Finding the share of Ir replaced by Co that gives NbIr3 (Cu3Au type) a chosen lattice parameter a

We look for the share of Ir replaced by Co that gives NbIr3 (Cu3Au type) a lattice parameter a of 3.89 Å, within 0.01 Å, using PET-OMat-S calculations in UPET. The available runs cover 0, 4.17, 8.33 and 16.67 % and nothing in between.

The search opens at 4.17 %, where the result is 3.92 Å. The value is above the target. One point gives no direction, so we try 0 % next and get 3.93 Å. Drawing a straight line through the last two points puts the target near 16.7 %. The closest setting we can use is 16.67 %, and it yields 3.89 Å. With the target reached within the tolerance, no further runs are needed. In total the search took three runs.

For reference, the runs appear below in the sequence in which they were made.

```
share replaced (%)  a (Å)
4.17                 3.92
0                    3.93
16.67                3.89
```